Using PBEsol in VASP 6.6.1, we search for the pressure at which the volume per atom of Al (fcc) equals 15.381 Å³ to within 0.070 Å³. In answering this, we are restricted to the settings at which a run can be made, namely 0, 2.5, 5 and 10 GPa.

The first run, at 2.5 GPa, gives 15.733 Å³. So far the result is too high. Physics tells us that pressure lowers the volume per atom, and following that hint we move to 5 GPa, where the value comes out at 15.343 Å³.

This meets the target of 15.381 Å³ within the tolerance, which brings the search to an end. To reach exactly 15.381 Å³, interpolation between the runs indicates a setting of about 4.76 GPa.